# Finding the pressure that gives MgCdC12 (P6/mmm) a chosen density

For MgCdC12 (P6/mmm), we search for the pressure that gives a density of 3.28 g/cm³ within 0.02 g/cm³. The calculations use PET-MAD-S 1.6 in UPET. Only the settings 0, 5, 10, 15 and 20 GPa are open to calculation.

At 0 GPa, the first run yields 2.82 g/cm³. So far the result is too low, and pressure raises the density. The search therefore continues with 5 GPa and obtains 3.11 g/cm³. A linear estimate from the last two runs places the target near 7.9 GPa. We run at 10 GPa, the closest setting available, and obtain 3.23 g/cm³. The result approaches the target but does not reach it. A run further on, at 20 GPa, gives 3.53 g/cm³. Since the results at 10 GPa and 20 GPa bracket the target, the next run is at 15 GPa, between the two. It gives 3.35 g/cm³. Since 10 GPa and 15 GPa are adjacent settings whose results lie on either side of 3.28 g/cm³, and neither lies within the tolerance, the search stops here. It reports 10 GPa as the closest, with 3.23 g/cm³, and estimates from a straight line that the target corresponds to about 12.1 GPa.